Looking through films with (110) faces for the right ionisation energy

Here is the search for an ionisation energy of 4.312 eV, within 0.060 eV, among 10 films with (110) faces. Each candidate was calculated in turn with PBEsol in GPAW 26.7.0 with local orbitals. For each candidate, the band gap is known from previous calculations:

```
candidate      crystal structure                     film  band gap (eV)
CdS(110)                       –   10 Å, S at the surface          1.573
AgCl(110)              rock salt                   21.2 Å          0.755
GaSb(110)            zinc blende                   17.3 Å          0.458
CuInS2(110)                I-42d                    3.9 Å          1.466
LiGaS2(110)               Pna2_1                   10.1 Å          1.717
MgCdS2(110)               P4/mmm                   10.6 Å          0.435
SiS2(110)                  I-42d                   11.4 Å          2.408
Si(110)                  diamond          7.7 Å, H-capped          1.179
Zn5Se2S3(110)                  –  10 Å, Se at the surface          2.154
HgSe(110)                      –   9 Å, Se at the surface          0.600
```

The guide here was a trend from earlier results for films with (110) faces, in which a larger band gap mostly comes with a higher ionisation energy.

First up was SiS2(110), with a result of 6.412 eV.

Since the result was too high, I moved to a crystal with a smaller band gap, GaSb(110) (0.458 eV), and got 4.351 eV.

That matches the target of 4.312 eV, so the search among the crystals ended here after two runs.